Which biaxial strain in the (001) plane brings CdTe (rock salt) to the wanted density

You wanted to know at which biaxial strain in the (001) plane CdTe (rock salt) has a density of 7.04 g/cm³, to within 0.01 g/cm³. I ran PBE in SIESTA 5.4.2 at several settings to find out. Keep in mind that the calculations can only be done at -0.5, 0, +0.5 and +1 %.

I started at 0 %, which gave 7.09 g/cm³. With the current value too high, and given that stretching a crystal usually lowers its density, the sensible next step was +1 %. It produced 6.98 g/cm³.

A straight line through the last two runs reaches the target at about +0.45 %. The nearest setting available is +0.5 %, which gave 7.04 g/cm³. That was close enough, so the search ended after three runs.

All of the runs above are collected here in the order I ran them.

| strain (%) | density (g/cm³) |
|---|---|
| 0 | 7.09 |
| 1 | 6.98 |
| 0.5 | 7.04 |